This section determines the strain along [100] under uniaxial stress at which the volume per atom of SrCaHfIrO6 (I-4) equals 12.953 Å³ to within 0.007 Å³, using MACE-MPA-0 calculations in MACE. The available runs are restricted to 0, +0.75, +1.5 and +2.25 %, and no intermediate settings can be computed.

At 0 %, the first calculation yields 12.902 Å³. The current value is too low. It is known that stretching a crystal usually gives it more volume. The search therefore moves to +0.75 %, which yields 12.935 Å³. From a linear estimate based on the last two runs, the target lies at about +1.16 %. The next run is therefore made at +1.5 %, the nearest available setting, and gives 12.968 Å³. Between +0.75 % and +1.5 %, two neighbouring settings, the result passes through the target value of 12.953 Å³, yet neither setting gives a result within the tolerance. +1.5 % is the closer of the two, with 12.968 Å³. By linear interpolation, the target would be reached at about +1.16 %.